### Finding the pressure that gives HfNiSn (half-Heusler) a chosen volume per atom

For HfNiSn (half-Heusler), the question is at which pressure the volume per atom reaches 18.32 Å³, within 0.10 Å³. Calculations with PW91 in GPAW 26.7.0 answer it one run at a time. The calculations can only be carried out at a fixed set of settings, namely 0, 4, 8 and 12 GPa.

At 0 GPa, the starting point, the result is 19.05 Å³. The value so far is too high. Since pressure lowers the volume per atom, the next setting to try is 8 GPa, on the side this points to. It gives 18.02 Å³. Following a straight line through the latest two runs leads to roughly 5.7 GPa. At 4 GPa, the closest setting, the value is 18.50 Å³. No available setting hits the target. The neighbouring settings 4 GPa and 8 GPa bracket 18.32 Å³, yet both results miss it by more than the tolerance allows. The nearest is 4 GPa, which gives 18.50 Å³, and a linear estimate between them places the target at roughly 5.5 GPa.

Here are the same runs again, set out in a table in the sequence in which they were done.

```
pressure (GPa)  volume per atom (Å³)
0                              19.05
8                              18.02
4                              18.50
```